Finding a crystal with a chosen mean nearest-neighbour distance among crystals of space group Fm-3m that contain fluorine

The search looks among 10 crystals of space group Fm-3m that contain fluorine for one with a mean nearest-neighbour distance of 1.952 Å, to within 0.007 Å. Candidates are calculated one after the other with PET-MAD-S 1.6 in UPET 0.3.1.

The candidates and their known mean atomic mass are as follows:

| candidate | mean atomic mass (u) |
|---|---|
| Cs2NaAlF6 | 42.98 |
| K2SiF6 | 24.47 |
| Li3WF6 | 31.86 |
| Na2ScCuF6 | 26.85 |
| Cs2AuPdF6 | 68.32 |
| K2MgZnF6 | 28.19 |
| ScInAu2F6 | 66.77 |
| K2SnF6 | 34.54 |
| Tl2SnF6 | 71.27 |
| Cs2MgZnF6 | 46.95 |

The choice is guided by a trend seen in earlier results for crystals of space group Fm-3m that contain fluorine: those with a higher mean atomic mass mostly show a larger mean nearest-neighbour distance. For the first candidate, K2MgZnF6, the result is 2.157 Å. Since the value is too high, the search turns to a lower mean atomic mass, choosing K2SiF6 (24.47 u). It gives 1.955 Å. This crystal is the one that was looked for, so the search ends after two runs.